### Screening crystals of space group P-3m1 for a target mean nearest-neighbour distance

Using PET-OMat-S in UPET 0.3.1, we calculate the mean nearest-neighbour distance of 14 crystals of space group P-3m1 one by one until one reaches 2.435 Å within 0.030 Å. For every candidate, we know the mean atomic mass in advance, as the table shows.

\begin{tabular}{lr}
\hline
candidate & mean atomic mass (u) \\
\hline
MgSc2C2 & 28 \\
ScAl2GaO6 & 26 \\
Zr2Nb4C3 & 66 \\
Ti3Cu2Mo & 61 \\
ZrTiC2 & 41 \\
SiGe2 & 58 \\
MnFeNi2Ge2 & 62 \\
In3Ag2 & 112 \\
BaMg2Sb2 & 86 \\
Rb2SnF6 & 45 \\
Eu2O3 & 70 \\
MgPb2S3 & 89 \\
Mn3CoTe4 & 92 \\
Co2RuSi6 & 43 \\
\hline
\end{tabular}

Earlier work on crystals of space group P-3m1 shows the mean nearest-neighbour distance mostly rising together with the mean atomic mass, so candidates with a higher mean atomic mass are expected to have a larger mean nearest-neighbour distance. The search starts with BaMg2Sb2 and yields 3.042 Å. The result exceeds the target. We therefore pick Co2RuSi6, whose mean atomic mass is lower at 43 u, and obtain 2.319 Å. A linear estimate from the last two results suggests a mean atomic mass of about 50 u. Among those left, Rb2SnF6 is nearest, at 45 u. Its result is 2.228 Å. Rb2SnF6 breaks the rule of thumb, since its result moves away from the target. Other factors besides the mean atomic mass matter, so the search continues. Since the value lies below the target, we choose a higher mean atomic mass and calculate MnFeNi2Ge2 (62 u), which gives 2.429 Å. This crystal meets 2.435 Å, and the search concludes.